Here we look for the biaxial strain in the (010) plane at which the in-plane stress of Ni3Mo (Pmmn) equals -9.57 GPa, within 0.90 GPa, based on PET-OMat-S calculations in UPET 0.3.1. Runs are available only at the following settings: -2.4, -1.2, +1.2 and +2.4 %.

A first run at +1.2 % yields 4.70 GPa.

Going to -1.2 % is the natural next step, because the value is too high and more stretching needs more tensile stress. The run at -1.2 % gives -4.96 GPa.

A linear estimate based on the last two runs suggests -2.3 %. Since -2.4 % is the nearest setting available, that is where the next run goes. It gives -9.71 GPa.

This result is close enough to the target of -9.57 GPa, and the search stops after three runs.